**Finding a crystal with a wanted lattice parameter a among crystals with the cubic perovskite structure**

The question here is which of 12 crystals with the cubic perovskite structure has a lattice parameter a of 4.085 Å, within 0.090 Å. The lattice parameter a is calculated one candidate at a time with PBE in VASP.

Before the search starts, the mean atomic mass of each candidate is known. The values are given below.

| candidate | mean atomic mass (u) |
|---|---|
| YFeTe3 | 106 |
| GaFeO3 | 35 |
| CsCaH3 | 35 |
| BaMnO3 | 48 |
| GdAlO3 | 46 |
| BaInF3 | 62 |
| AlGaO3 | 29 |
| NaHgCl3 | 66 |
| CsTlBr3 | 115 |
| RbPbI3 | 135 |
| CdTiO3 | 42 |
| BaAgF3 | 60 |

For crystals with the cubic perovskite structure, previous calculations suggest that a higher mean atomic mass usually goes together with a larger lattice parameter a. The search made use of this trend.

Starting with GaFeO3, the lattice parameter a comes out as 3.736 Å. The result lies below the target, so BaMnO3 is tried next, as its mean atomic mass is higher (48 u). It gives 3.925 Å. A straight line through the two latest results points to a mean atomic mass near 59 u. The remaining candidate closest to this is BaAgF3 (60 u). The calculation yields 4.572 Å. At this point the search has to end. The results so far, read together with the rule we followed, point to a mean atomic mass somewhere between 48 u and 60 u, but there is no candidate left to try in that interval. Of the three runs, the one for BaMnO3 came nearest, giving 3.925 Å.